TaVO5 (P2_1/m), volume per atom. Want 13.64 Å³, within 0.03 Å³. Will scan biaxial strain in the (100) plane. PBE calculations in VASP 6.6.1. We can compute at -2, -1, 0, +1 and +2 % and at no other settings.

First calculation at 0 % gives 13.27 Å³. The result is too low. From physics, stretching a crystal usually gives it more volume. So the search goes to +1 %. It gives 13.43 Å³.

From a straight line through the last two results: about +2.3 %. Nearest setting, +2 %, gives 13.62 Å³. 13.62 Å³ at +2 %. Close enough to 13.64 Å³. Search finished after three runs.